This entry records the search for a crystal, among 12 point defects in crystals that contain nitrogen, with a change in volume per atom of 7.5 %, within 0.4 %. The change in volume per atom is calculated with PBEsol in VASP 6.6.1, one candidate at a time.

Earlier calculations provide the distance to the site's neighbours for every candidate, as given in the following table.

```
candidate,crystal structure,defect,mean distance to neighbours (Å)
Zr2HfCN2,P3m1,25% S,2.64
ScAl5N6,Cm,"Si-doped, cell of 36 atoms",2.33
Ti4V3MoN4,Pmm2,12.5% S,2.20
ZrTaCN,P4/mmm,"Se-doped, cell of 32 atoms",2.49
ZrHf3N4,Pm-3m,"S-doped, cell of 32 atoms",2.44
TaNbN2,Pmm2,25% O,2.24
YSc3AlN5,Cm,"Si-doped, cell of 30 atoms",2.51
Zr5HfN6,Pmmm,"P-doped, cell of 24 atoms",2.45
Hf5SiN8,F-43m,10% Al,2.13
ZrTiCN,P4/mmm,"Nb-doped, cell of 32 atoms",2.26
Y2Sc2InN5,R-3m,20% Se,2.70
Sc3In5N8,Cmm2,10% Zn,2.05
```

The search is guided by earlier results for point defects in crystals that contain nitrogen: in these, a larger distance to the site's neighbours is mostly accompanied by a larger change in volume per atom. Calculated first, Si-doped ScAl5N6 gives a change in volume per atom of 4.6 %. This lies below the target. With its larger distance to the site's neighbours of 2.49 Å, Se-doped ZrTaCN is calculated next and gives 4.2 %. The calculation for Se-doped ZrTaCN does not follow the rule of thumb, as the result moves away from the target. Other factors besides the distance to the site's neighbours therefore play a part, and further candidates are examined. With the value too low, Y2Sc2InN5 with 20% Se is chosen next for its larger distance to the site's neighbours of 2.70 Å. The calculation returns 11.9 %. From the last two results, a linear estimate suggests a distance to the site's neighbours of about 2.58 Å. The nearest candidate still available is Zr2HfCN2 with 25% S, with a distance to the site's neighbours of 2.64 Å. It returns 7.6 %. This crystal therefore meets the target of 7.5 % within the tolerance and is the one sought.